At which strain along [0001] under uniaxial stress does the band gap of InAlN2 (P3m1) reach 0.73 eV, within 0.02 eV? PBEsol calculations in Quantum ESPRESSO answer this. Runs can be done only at -1.5, 0, +1.5 and +3 %.

The first run, at 0 %, gives 0.63 eV. The value falls short of the target. To find the direction, a second run is made at +1.5 %. It gives 0.52 eV. A straight line through the last two results points to roughly -1.4 %. We take -1.5 %, the nearest setting available, and get 0.73 eV. That meets the target 0.73 eV within the tolerance. Search complete after three runs.